Finding a target net spin moment per atom among crystals that contain aluminium

We look for a crystal with a net spin moment per atom of 0.14 μB, within 0.03 μB. There are 13 crystals that contain aluminium to choose from. Each candidate is calculated on its own, with WC in SIESTA 5.4.2. For each candidate, the volume per atom is known from earlier work. Here are the values.

| candidate | structure | volume per atom (Å³) |
|---|---|---|
| AlFe3C | Pm-3m | 10.33 |
| Al2Ni2CuAg5 | Pm | 14.97 |
| AlFeBi2O6 | R3 | 11.73 |
| AlNiCu3 | Cm | 11.87 |
| AlNiCu2Ag | Pm | 13.14 |
| AlCo | R-3m | 12.01 |
| TiAlNiCu | P4mm | 12.90 |
| Al2CoAg | P4/mmm | 13.83 |
| AlCu2Mo | F-43m | 13.26 |
| AlFe2Co3 | P-3m1 | 11.25 |
| Al2FeCo3 | P-3m1 | 11.28 |
| Al2Ni2Cu3Ag3 | Pm | 13.69 |
| La3TiAl2O9 | Cmmm | 11.28 |

Earlier results for crystals that contain aluminium show a pattern. Those with a larger volume per atom mostly have a smaller net spin moment per atom. This guides our choice. Candidate 1 is AlFe2Co3. We get a net spin moment per atom of 1.63 μB. The result is too high, so we go to a larger volume per atom. The next candidate is Al2Ni2CuAg5 (volume per atom 14.97 Å³). We get 0.07 μB. This is too low. So we pick a crystal with a smaller volume per atom: Al2Ni2Cu3Ag3, with 13.69 Å³. It gives 0.04 μB. For Al2Ni2Cu3Ag3, the value went the wrong way. The rule of thumb does not hold here. The volume per atom is not the only factor. The search goes on. With the result too low, AlCu2Mo is chosen for its smaller volume per atom of 13.26 Å³. It returns 0.14 μB. The search ends here, after four runs. This is the crystal we looked for.